At which biaxial strain in the (0001) plane does the volume per atom of Ge2C3 (R3m) reach 11.170 Å³, within 0.040 Å³? Calculations with rVV10 in the unnamed plane-wave code can answer this. Runs were possible at a fixed set of settings only. These were -3, -2, -1 and 0 %.

The first run is at 0 %. It gives 11.686 Å³. It is known that stretching a crystal usually gives it more volume. With the value too high, the search turns to -1 %. The result there is 11.480 Å³. Right direction, too small a step. At -2 %, further on, the result is 11.263 Å³. That step went the right way but not far enough. So we go on to -3 %. It gives 11.042 Å³. No setting hits the target. -3 % and -2 % sit next to each other, and their results bracket 11.170 Å³. Both miss by more than the tolerance allows. -2 % comes closest, at 11.263 Å³. Drawing a straight line between them puts the target near -2.4 %.